Finding the biaxial strain in the (001) plane at which GaAs (zinc blende) reaches a target minimum direct gap

At what biaxial strain in the (001) plane does GaAs (zinc blende) reach a minimum direct gap of 1.019 eV, within 0.020 eV? Calculations with r2SCAN in GPAW can answer that, as follows. Runs can be set up at -1.2, 0, +1.2 and +2.4 %, but not at any setting other than these.

Starting at 0 %, the calculation gives 0.961 eV. The result falls short of the target, but one point gives no direction. A run at +1.2 % gives 0.761 eV. Since the value moved away from the target, the next run is at -1.2 %, in the opposite direction. It gives 1.025 eV. This result is close enough to 1.019 eV, and the search ends after three runs.